### Among crystals of space group Cm, a crystal with the right longitudinal speed of sound

Which of 9 crystals of space group Cm has a longitudinal speed of sound of 3.652 km/s, within 0.100 km/s? To find out, the longitudinal speed of sound is calculated with PBE in the unnamed plane-wave code, one candidate at a time. For every candidate, the mean nearest-neighbour distance is known from previous calculations, as the following table shows.

```
candidate,mean nearest-neighbour distance (Å)
AlGa2InAs4,2.50
Y2GeSnO7,1.92
Zn2SiSnO6,1.89
AlGaIn4N6,2.05
Sn4Te2SeS5,2.67
Na4SiGeO6,1.90
ScGa3In2N6,2.02
Al3In3Bi3As2P,2.57
Ag4GeCS6,2.13
```

For crystals of space group Cm, previous calculations show that those with a larger mean nearest-neighbour distance usually have a lower longitudinal speed of sound, and the search makes use of this trend. To start with, AlGa2InAs4 is calculated and gives 4.653 km/s. Being too high, the result points towards a larger mean nearest-neighbour distance, so Sn4Te2SeS5 is tried next. Its mean nearest-neighbour distance is 2.67 Å, and it yields 3.327 km/s. On a linear estimate from the last two results, the target lies at a mean nearest-neighbour distance near 2.63 Å. Al3In3Bi3As2P, with 2.57 Å, is the closest of the remaining crystals and gives 3.669 km/s. This time the result is 3.669 km/s, so Al3In3Bi3As2P meets the target after three runs.